Biaxial strain in the (100) plane and the density of Al3Ga3Sb4As2 (Cm)

At which biaxial strain in the (100) plane does the density of Al3Ga3Sb4As2 (Cm) equal 4.82 g/cm³, within 0.01 g/cm³? The question is answered by r2SCAN calculations in VASP. Results may be obtained at -2.4, -1.6, -0.8 and 0 %, but not at intermediate or other settings.

The first run, at 0 %, gives 4.77 g/cm³. At this stage the result was too low. It is known that stretching a crystal usually lowers its density. Accordingly, the search moved to -1.6 %, where the calculated value was 4.88 g/cm³. A straight line through the last two runs reaches the target at about -0.73 %. The nearest available setting, -0.8 %, gives 4.82 g/cm³. As this is within the tolerance of the target value, no further runs were made. The search required three runs.